**Screening crystals that contain nitrogen for net spin moment per atom**

Exercise: which of 8 crystals that contain nitrogen has a net spin moment per atom of 0.96 μB, within 0.03 μB? The net spin moment per atom is calculated one candidate at a time with PBE in ABINIT.

The density of states near the Fermi level of each candidate is known from earlier calculations and is listed below.

| candidate | structure | DOS within 0.2 eV of the Fermi level (states/eV per atom) |
|---|---|---|
| Ta2MoN3 | P-62m | 0.6 |
| CrN | rock salt | 1.0 |
| TaCrN2 | Imm2 | 0.5 |
| CrInCN | P4/mmm | 0.5 |
| Ta2NbCrN4 | P3m1 | 0.3 |
| Ti2CrN3 | P-3m1 | 0.5 |
| CdCo3N | Pm-3m | 0.9 |
| MnIr3N | Pm-3m | 0.8 |

Earlier results for crystals that contain nitrogen show that those with a higher density of states near the Fermi level mostly have a larger net spin moment per atom. This guides the choice of the next candidate. The first run concerns Ta2NbCrN4 and gives 0.16 μB. This is too low, so a crystal with a higher density of states near the Fermi level is tried next: MnIr3N, whose density of states near the Fermi level is 0.8 states/eV per atom. It gives 0.95 μB. This crystal is the one sought, and the search ends.